### Selecting a crystal from crystals that contain arsenic by its minimum direct gap

A minimum direct gap of 2.411 eV, within 0.090 eV, is the target. The 10 candidates are crystals that contain arsenic, and each is calculated individually with HSE06 in VASP. Before these calculations, all structures were relaxed with PBE. The mean atomic mass of each candidate is already known and listed below.

| candidate | structure | mean atomic mass (u) |
|---|---|---|
| Al2Ga3SbAs4 | R3m | 68.5 |
| Mg2AsF | R3m | 35.6 |
| Al2Ga3Sb2As3 | R3m | 73.1 |
| AlAuAsI | R3m | 106.4 |
| Zn2As2O7 | C2/m | 35.7 |
| Al2GaSbAs2 | Cm | 65.9 |
| GaIn2As3 | P3m1 | 87.4 |
| AlSbAsP | P3m1 | 63.7 |
| Al3InAs4 | P-43m | 61.9 |
| Al3As2P | I-4m2 | 43.6 |

For crystals that contain arsenic, earlier results link mean atomic mass and minimum direct gap. Those with a higher mean atomic mass mostly have a smaller minimum direct gap. This relation guides the choice. The first candidate, GaIn2As3, gives 0.163 eV. Being below the target, this calls for a candidate with a lower mean atomic mass. Al3As2P, at 43.6 u, gives 2.556 eV. Since the result lies above the target, a crystal with a higher mean atomic mass is taken next: Al3InAs4, at 61.9 u, which gives 1.948 eV. The search ended after three runs without a match. The results so far and the rule that guided the search place the wanted crystal at a mean atomic mass between 43.6 u and 61.9 u. None of the untried candidates has a mean atomic mass in that interval. The closest result was that of Al3As2P, at 2.556 eV.